Which of 12 crystals of space group P4/mmm reaches a density of states near the Fermi level of 0.91 states/eV per atom, within 0.03 states/eV per atom? We compute candidates one by one using LAK in VASP. Before these calculations, another method, PBE, relaxes the crystal structures. For guidance we list the known mean atomic mass of each candidate:

| candidate | mean atomic mass (u) |
|---|---|
| FeNiAu2 | 127.12 |
| Ba2NbBiO6 | 67.25 |
| FeNiIr2 | 124.74 |
| Al6Co2Pt | 52.76 |
| TiTaRu2 | 107.74 |
| MnFeNi6 | 57.87 |
| IrW | 188.03 |
| TaMoC2 | 75.23 |
| Ca2TaFeO6 | 41.29 |
| Ta2MnFe | 118.17 |
| CrMoC2 | 42.99 |
| ZrHfN2 | 74.43 |

For crystals of space group P4/mmm, earlier results link a higher mean atomic mass to a higher density of states near the Fermi level in most cases. That guides which candidate comes next.

First candidate: Al6Co2Pt. Its density of states near the Fermi level comes out at 0.44 states/eV per atom. Too low. We pick FeNiIr2 with a higher mean atomic mass of 124.74 u and obtain 0.90 states/eV per atom. This crystal fits 0.91 states/eV per atom, so the search closes after two runs.